### Target volume per atom: a search through crystals of space group C2/m

Task: find which of 10 crystals of space group C2/m had a volume per atom of 11.547 Å³, within 0.500 Å³. The volume per atom was calculated with r2SCAN in VASP, one candidate at a time. Candidates, with their mean atomic mass already known:

\begin{tabular}{lr}
\hline
candidate & mean atomic mass (u) \\
\hline
Al5InN6 & 28 \\
LuTaO4 & 70 \\
ZrTaNb4N6 & 61 \\
KTlO & 86 \\
YAlN2 & 36 \\
Li2ScAsS4 & 33 \\
V2Cd2O7 & 40 \\
LaInAu2O4 & 89 \\
RuSe4 & 83 \\
Sc4Te3Se & 80 \\
\hline
\end{tabular}

Previous results for crystals of space group C2/m had shown that the volume per atom was mostly larger where the mean atomic mass was higher. This was used to pick candidates.

A first calculation on RuSe4 gave a volume per atom of 21.684 Å³.

The last result was above the target. Next was YAlN2, chosen for its lower mean atomic mass of 36 u, and it gave 11.777 Å³.

That matched the target of 11.547 Å³ within the tolerance, and the search among crystals stopped here.